Which of these 10 films with (001) faces has a net spin moment per atom of 0.544 μB, within 0.060 μB? We calculate the net spin moment per atom one candidate at a time, using PBEsol in the unnamed code.

Earlier runs already give the density of states near the Fermi level for all candidates. See the table.

| candidate | crystal structure | film | DOS within 0.2 eV of the Fermi level (states/eV per atom) |
|---|---|---|---|
| Ni4Pd2Pt3(001) | – | 12 Å, Pd at the surface | 1.5 |
| Sr2VO4(001) | I4/mmm | 6.3 Å | 0.4 |
| FeMoSi2(001) | P2_1 | 14.0 Å | 0.9 |
| GaMo4S8(001) | F-43m | 9.7 Å | 0.4 |
| SrVPbO4(001) | – | 13 Å, Pb at the surface | 0.4 |
| FeNi(001) | – | 9 Å, Fe at the surface | 0.8 |
| MnFeCo2(001) | – | 8 Å, Mn at the surface | 0.9 |
| MnReGe2(001) | P2_1 | 14.4 Å | 0.7 |
| ZnAlCo4Cu2(001) | – | 8 Å, Zn at the surface | 1.0 |
| TiAlCo4Cu2(001) | – | 8 Å, Ti at the surface | 1.1 |

For films with (001) faces, earlier results show a trend: those with a higher density of states near the Fermi level mostly have a larger net spin moment per atom. The search uses this.

SrVPbO4(001) is calculated first and gives 0.111 μB. The value falls short. A crystal with a higher density of states near the Fermi level should help. MnReGe2(001), at 0.7 states/eV per atom, gives 0.415 μB. The last two results, on a straight line, point to a density of states near the Fermi level of about 0.8 states/eV per atom. FeNi(001) (0.8 states/eV per atom) is nearest and gives 1.663 μB. Summary after three runs: the wanted crystal should have a density of states near the Fermi level from 0.7 states/eV per atom to 0.8 states/eV per atom. This estimate comes from the results and the search rule. No remaining candidate fits the interval. The best result was 0.415 μB, for MnReGe2(001).